Using PBEsol in SIESTA, the formation energy is calculated for one candidate after another, in order to find which of 13 crystals that contain sulfur reaches -0.9902 eV/atom within 0.0300 eV/atom.

The mean atomic mass is known for every candidate and is given in the following table.

| candidate | structure | mean atomic mass (u) |
|---|---|---|
| SnPbSeS | C2 | 109.2 |
| NbAgS3 | R3c | 59.4 |
| LiNbS3 | Amm2 | 39.2 |
| LiAlS2 | I-42d | 24.5 |
| Hf3SnS8 | R-3m | 75.9 |
| Sn2SeS | P4/mmm | 87.1 |
| Cd4Se3S | P-43m | 89.8 |
| MnMoS3 | P2_1/m | 49.4 |
| CdHgTeS | Pmm2 | 118.2 |
| Pb5Se3S2 | R-3m | 133.7 |
| KNaNb2S6 | Pmm2 | 44.0 |
| Ge3SnS4 | Cmmm | 58.1 |
| CaMgCuS3 | P-62m | 37.4 |

The choice is guided by earlier results for crystals that contain sulfur: where the mean atomic mass is higher, the formation energy is mostly higher as well.

1. Starting with LiAlS2, the calculated formation energy is -1.3086 eV/atom.
2. Since the value is too low, a candidate with a higher mean atomic mass is chosen, namely Ge3SnS4 (58.1 u). The calculation gives -0.4510 eV/atom.
3. A straight line through the last two results puts the target at a mean atomic mass of about 37.0 u. Of the crystals left, CaMgCuS3 comes nearest, with 37.4 u. It gives -1.1206 eV/atom.
4. The last two results, joined by a straight line, point to a mean atomic mass of about 41.4 u. The nearest candidate left is LiNbS3 (39.2 u), which gives -0.9529 eV/atom.

The search therefore ends without a match. On the evidence of the results so far and the rule that guided the search, the wanted crystal should have a mean atomic mass between 37.4 u and 39.2 u, yet none of the untried candidates falls within that interval. The closest value obtained was that of LiNbS3, at -0.9529 eV/atom.